Out of 10 elemental crystals, one is sought whose elastic constant C44 equals 90 GPa within 6 GPa. The elastic constant C44 is computed candidate by candidate with LAK in VASP 6.6.1. For each candidate, earlier calculations provide the mean nearest-neighbour distance. They are summarised below.

<table>
<tr><th>candidate</th><th>structure</th><th>mean nearest-neighbour distance (Å)</th></tr>
<tr><td>Si</td><td>diamond</td><td>2.365</td></tr>
<tr><td>Ti</td><td>fcc</td><td>2.953</td></tr>
<tr><td>Rh</td><td>fcc</td><td>2.737</td></tr>
<tr><td>Na</td><td>bcc</td><td>3.644</td></tr>
<tr><td>Ta</td><td>bcc</td><td>2.912</td></tr>
<tr><td>Au</td><td>fcc</td><td>3.008</td></tr>
<tr><td>Ge</td><td>diamond</td><td>2.508</td></tr>
<tr><td>Sn</td><td>diamond</td><td>2.913</td></tr>
<tr><td>Co</td><td>fcc</td><td>2.538</td></tr>
<tr><td>Ni</td><td>fcc</td><td>2.508</td></tr>
</table>

Earlier results for elemental crystals show that the mean nearest-neighbour distance and the elastic constant C44 mostly move in opposite directions. This trend guides the choice of candidates.

First, Ti is examined. Its elastic constant C44 is 73 GPa. Since the result is too low, a candidate with a smaller mean nearest-neighbour distance is chosen. Ta has a mean nearest-neighbour distance of 2.912 Å and gives 85 GPa. With this result the sought crystal is found. The search is complete.